This memo tracks a search on MoTeO6 (P4/mmm). The pressure is varied until the lattice parameter c is 3.8111 Å within 0.0050 Å. All runs use PBE in VASP 6.6.1. Runs are possible at 0, 5, 10 and 20 GPa only.

We begin at 20 GPa and get 3.7074 Å. Current result: too low. From physics, pressure usually shortens the lattice parameters. So the search moves to 5 GPa. Result: 3.7815 Å.

A straight line through the last two runs reaches the target at about -1.0 GPa. The nearest available setting is 0 GPa. It gives 3.8124 Å. This is within the tolerance. The search ends after three runs.